## Share of Pb replaced by Si as a control parameter for the maximum zone-centre vibration frequency of PbO2 (rutile)

The target is a maximum zone-centre vibration frequency of 741.77 cm⁻¹ for PbO2 (rutile), within 20.00 cm⁻¹. The corresponding share of Pb replaced by Si is located by a sequence of PBEsol calculations in Quantum ESPRESSO 7.5. Within the present scheme, calculations are possible exclusively at 0, 25, 50, 75 and 100 %.

The initial run is made at 25 % and yields 692.56 cm⁻¹.

The value falls short of the target. Since one run does not indicate the direction of change, a second calculation is made at 0 %. It gives 616.96 cm⁻¹.

A linear estimate from the last two runs gives about 41 %. Since 50 % is the nearest available setting, it is used next, yielding 792.61 cm⁻¹.

Between 25 % and 50 %, two neighbouring settings, the result passes through the target value of 741.77 cm⁻¹, yet neither setting gives a result within the tolerance. 25 % is the closer of the two, with 692.56 cm⁻¹. By linear interpolation, the target would be reached at about 37 %.